I search for the pressure that brings the band gap of KCl (rock salt) to 5.7 eV ± 0.1 eV, calculating with PBE in Quantum ESPRESSO. The settings I can compute are limited to 0, 1, 2, 3 and 4 GPa.

At 0 GPa, the result is 5.1 eV. My first run used the setting at one end of the range, and its result came out too low. That leaves only settings on one side, so I ran 1 GPa next, which gives 5.2 eV. Since the last step helped but did not suffice, I go further, to 2 GPa, and obtain 5.4 eV.

The value moved the right way but stopped short, so I try 3 GPa, further along. It gives 5.5 eV. The linear estimate from the last two runs is about 5.0 GPa. I run the closest setting, 4 GPa, and get 5.7 eV. That is within the tolerance, so the search ends here.